To find the thickness of a film with (100) faces that brings the density of states near the Fermi level of PdSe2 (Pbca) to 0.58 states/eV per atom (within 0.02 states/eV per atom), I ran a series of PBE calculations in the unnamed code. I can only run the calculations at 6.3, 9.5, 12.6 and 15.8 Å, so the answer has to come from one of those settings.

At 12.6 Å the first calculation gives 0.47 states/eV per atom. That is too low, and one run doesn't tell me which way to go, so I made a second run at 6.3 Å. It gives 0.25 states/eV per atom.

The change moved away from the target, so the next run was at 15.8 Å, in the other direction, which gives 0.57 states/eV per atom. That falls inside the tolerance, and the search took three runs in total.

Here are all the runs I just described, in the order I made them:

<table>
<tr><th>thickness (Å)</th><th>DOS within 0.2 eV of the Fermi level (states/eV per atom)</th></tr>
<tr><td>12.6</td><td>0.47</td></tr>
<tr><td>6.3</td><td>0.25</td></tr>
<tr><td>15.8</td><td>0.57</td></tr>
</table>